Using LDA in PySCF, candidates among 9 crystals that contain tin are calculated one by one until one has a minimum direct gap within 0.020 eV of 0.739 eV. All structures come from an earlier relaxation with rev-vdW-DF2, a different method. The mean atomic mass of each candidate is already known:

```
candidate  structure  mean atomic mass (u)
CdSnO2          P4mm                 65.78
Sn2AsBr       Pmn2_1                 98.06
SnPbSeS           Pm                109.24
GeSnSe2       Pmc2_1                 87.32
CdSnCl4         C2/m                 62.15
Sn2SeS        P2_1/m                 87.11
Sn4Se3S           Pm                 92.98
GeSnTeSe      Pmc2_1                 99.48
GeSnSe2       Cmc2_1                 87.32
```

Since earlier results for crystals that contain tin mostly pair a higher mean atomic mass with a smaller minimum direct gap, this trend directs the search.

The first candidate is GeSnSe2 (Cmc2_1), with a minimum direct gap of 0.320 eV. Too low. Next is Sn2SeS, chosen for its lower mean atomic mass of 87.11 u, and it gives 0.733 eV. Since this result meets the target within the tolerance, this crystal is the answer.